A crystal with a formation energy of -1.8799 eV/atom, within 0.0400 eV/atom, was searched for among 13 crystals that contain cadmium. To this end, the formation energy was computed with GPAW 26.7.0, using PBE, for one candidate at a time. The candidates are listed below together with their known mean atomic mass.

| candidate | structure | mean atomic mass (u) |
|---|---|---|
| BaCdPbO4 | I4mm | 74.4 |
| CdPbS2 | R3m | 95.9 |
| BaCd | CsCl type | 124.9 |
| MgCd2SeS2 | Imm2 | 65.4 |
| Cd5Pb3Te8 | Cm | 137.8 |
| ZnCdSe2 | P-4m2 | 83.9 |
| MgZnCdSe3 | P3m1 | 73.2 |
| AlInCdO4 | Imma | 45.5 |
| Mg3Cd | P6_3/mmc | 46.3 |
| SrCdPCl | Pmm2 | 66.6 |
| Cd6SeS5 | P3m1 | 76.1 |
| MgCd3Te4 | Cm | 109.0 |
| MnCd3O4 | Pm-3m | 57.0 |

Among crystals that contain cadmium, a higher mean atomic mass has been found in earlier results to go mostly with a higher formation energy, and the selection was guided accordingly.

A value of -0.5628 eV/atom was obtained for the first candidate, MgCd3Te4. The result lay above the target. Accordingly, a candidate with a lower mean atomic mass was selected, namely AlInCdO4 (45.5 u), which gave -1.8853 eV/atom. Agreement within the tolerance was thereby obtained, and the search among the crystals was ended after two runs.